## Which pressure gives Zr2Ni (I4/mcm) the wanted lattice parameter a

Here is how I found the pressure at which Zr2Ni (I4/mcm) has a lattice parameter a of 6.3613 Å, to within 0.0030 Å. All runs were done with PBEsol in VASP. Runs are possible only at 0, 1.5, 3 and 4.5 GPa, so that is the set of settings to choose from.

At 0 GPa, the first calculation came out at 6.4229 Å.

The value so far was too high, and since pressure usually shortens the lattice parameters, the next setting had to lie on the side that corrects this. I chose 1.5 GPa, which gave 6.4020 Å.

From a linear estimate based on the last two runs, the target should lie near 4.4 GPa, so I went to the nearest available setting, 4.5 GPa, and got 6.3614 Å.

Since this lies within the tolerance, the search was complete after three runs.